# Biaxial strain in the (001) plane required for a target band gap in CaF2 (fluorite)

Calculations with PBE, carried out in GPAW, were used to determine the biaxial strain in the (001) plane at which the band gap of CaF2 (fluorite) equals 6.65 eV within 0.03 eV. The search is restricted to the computed settings, namely 0, +1.5, +3 and +4.5 %.

The first run, at 0 %, gives 7.12 eV. A value that is too high at the outermost setting leaves only one direction open. This was the outcome of the first run, and the search continued with +1.5 %, which gave 6.90 eV. From the last two points, a linear estimate puts the target at roughly +3.2 %. The nearest setting is +3 %, where the result is 6.67 eV. The search therefore ends, having required three runs in total.